# Searching crystals of space group I-4m2 that contain germanium for a target minimum direct gap

Among 11 crystals of space group I-4m2 that contain germanium, we look for a minimum direct gap of 0.45 eV within 0.10 eV, computing each candidate with PBEsol in GPAW. The mean atomic mass is already known for every candidate. The table lists it:

```
candidate,mean atomic mass (u)
SiGe,50
Sc2GeTe4,96
ScGeSe2I,80
Sc2GeS4,42
Si2Ge3Sn,65
SiGe2,58
Si4GeSn,51
Sc2GeSe4,68
LaTaGe2O8,49
Si4GeC5,25
YTaGe2O8,45
```

Among crystals of space group I-4m2 that contain germanium, a higher mean atomic mass has mostly gone together with a smaller minimum direct gap in earlier results, and the search makes use of this.

For Si2Ge3Sn, the first candidate, we obtain a minimum direct gap of 0.16 eV.

The result lies below the target. We move to a lower mean atomic mass and choose Si4GeSn (51 u), which yields 0.19 eV.

To raise the result, we pick YTaGe2O8, whose mean atomic mass is lower at 45 u. The calculation gives 3.60 eV.

The last two results define a line that meets the target at a mean atomic mass of roughly 51 u. We choose SiGe, with 50 u, and get 0.47 eV.

The value meets the target of 0.45 eV within the tolerance, so this crystal is the one we want.